The question here is which biaxial strain in the (10-10) plane brings the volume per atom of SiC (P3m1) to 10.856 Å³, within 0.030 Å³. We answer it with PBE calculations in VASP 6.6.1. The possible settings are -1, 0, +1 and +2 %. Runs at other values are not an option.

We start at 0 % and get 10.496 Å³. With the current value too low, we can use a simple physical fact. Stretching a crystal usually gives it more volume. Following this, the search moves to +1 % and obtains 10.674 Å³. The last two runs, joined by a straight line, reach the target at roughly +2.0 %. So the next run is at +2 %, the nearest setting available, giving 10.855 Å³. This is close enough to the target of 10.856 Å³, and the search stops.